Matching a wanted band gap among crystals of space group C2

This section looks for one among 11 crystals of space group C2 with a band gap of 4.325 eV, within 0.200 eV. Candidates are calculated one at a time with PBEsol in GPAW. The structures used here come from an earlier relaxation with PBE. The table lists each candidate with its mean atomic mass, which is already known.

```
candidate	mean atomic mass (u)
Zn2GeP2Br2	60.74
K2FeCoSe4	63.61
ZrHfSi2Ge2	78.52
TiGe2O6	32.12
Li2AlInW4O16	47.79
SiGe2SnO8	35.00
GePb2O6	64.78
LuScSi2O7	35.28
TiSi2O6	22.23
TiNbSi2Ge2	57.03
AlGaN2O8	21.06
```

For crystals of space group C2, a higher mean atomic mass mostly goes with a smaller band gap. The search uses this as a guide.

The first calculation is for TiGe2O6. Its band gap is 3.972 eV.

This lies below the target. A crystal with a lower mean atomic mass is tried next: TiSi2O6, at 22.23 u. The result is 4.127 eV.

So this crystal meets the target of 4.325 eV. The search stops.